We want the shear strain between [001] and [110] at which LaAlO3 (cubic perovskite) has a minimum optical phonon frequency of 121.94 cm⁻¹, with a tolerance of 1.00 cm⁻¹. Each run is a PBE calculation in the unnamed plane-wave code. Runs can be done at 0, +1.12, +2.25 and +3.38 %, and at no other setting.

We start at 0 %. The result is 134.59 cm⁻¹. The result of the first run, made at the edge of the range of settings, was above the target. This leaves settings on one side only. Of these, +2.25 % is run next, with the result 121.75 cm⁻¹. No further runs are needed, because this value is within the tolerance. In total, the search took two runs.